# Mean nearest-neighbour distance screening of crystals of three elements against a target value

This section searches 12 crystals of three elements for one with a mean nearest-neighbour distance of 2.500 Å within 0.040 Å. Each candidate's mean nearest-neighbour distance is calculated in turn with r2SCAN, using VASP. The search is guided by the mean atomic mass, which is already known for all candidates:

```
candidate            mean atomic mass (u)
RbTlCl3 (Fm-3m)                        79
Co2As2O7 (C2/m)                        35
Li3AgSe2 (R-3m)                        48
BaSeO4 (F-43m)                         47
TiPtSi2 (Pmma)                         75
LiAg7O4 (R-3m)                         69
ZrRu3N4 (Cmmm)                         56
MgHgTe2 (Imma)                        120
ScGe4Sn3 (Pm-3m)                       86
Be2PbP2 (P-3m1)                        57
Mg2Cu3Si (P6_3/mmc)                    45
WMoO5 (Amm2)                           51
```

The choice is guided by earlier results for crystals of three elements, in which a higher mean atomic mass usually accompanies a larger mean nearest-neighbour distance.

A first calculation, for LiAg7O4, returns 1.995 Å. The value falls short of the target, so the next candidate should have a higher mean atomic mass. ScGe4Sn3, at 86 u, gives 2.853 Å. A straight line through the two most recent results gives an estimated mean atomic mass of 79 u for the target. RbTlCl3, whose mean atomic mass of 79 u is the nearest available, gives 2.901 Å. Contrary to expectation, RbTlCl3 takes the value further from the target, which shows that the mean atomic mass does not determine everything. The search goes on. With the value above the target, a candidate with a lower mean atomic mass is needed, and TiPtSi2 (75 u) gives 2.526 Å. With this the search is complete after four runs: this is the crystal required.